**Screening crystals of two elements by density of states near the Fermi level**

The target is a density of states near the Fermi level of 1.06 states/eV per atom, with a tolerance of 0.03 states/eV per atom, among 12 crystals of two elements. Each candidate is calculated separately with HISS+SOC in the unnamed plane-wave code. Before these calculations, the structures had been relaxed with r2SCAN. Here is the mean atomic mass for all candidates, which was known beforehand.

| candidate | structure | mean atomic mass (u) |
|---|---|---|
| Ni4Mo | I4/m | 66.1 |
| AlRu5 | P-6m2 | 88.7 |
| IrRu | R-3m | 146.6 |
| Pt3Rh | Cmmm | 172.0 |
| RhIr | R-3m | 147.6 |
| NiIr | R-3m | 125.5 |
| In6Pd | P4/mmm | 113.6 |
| NiCu3 | P6_3/mmc | 62.3 |
| InCu3 | P6_3/mmc | 76.4 |
| NbN | NiAs type | 53.5 |
| PdPt3 | Cmmm | 172.9 |
| Nb2P3 | P-6m2 | 55.7 |

In earlier results for crystals of two elements, the mean atomic mass and the density of states near the Fermi level mostly rise together. A higher mean atomic mass therefore points to a higher density of states near the Fermi level, and that guides the choice.

For InCu3, the first candidate, the result is 0.26 states/eV per atom.

To bring the value up, the next candidate has a higher mean atomic mass: PdPt3 (172.9 u). The result is 1.06 states/eV per atom.

That result is within the tolerance of the target, so this is the crystal the search was after.